The density of Sr3MgPtO6 (R-3c) depends on the strain along [1-100] under uniaxial stress. Target: 6.78 g/cm³, tolerance 0.01 g/cm³. Each run is an LDA calculation in VASP. Results can be obtained only for -1.6, -0.8, 0, +0.8 and +1.6 %.

Start at 0 %. Result: 6.73 g/cm³. The last result was too low. The next step follows because stretching a crystal usually lowers its density. It is −0.8 %, which gives 6.75 g/cm³. The last two points, joined by a straight line, hit the target near −2.00 %. Next run: −1.6 %. Result: 6.78 g/cm³. This falls within the tolerance, and the search is done.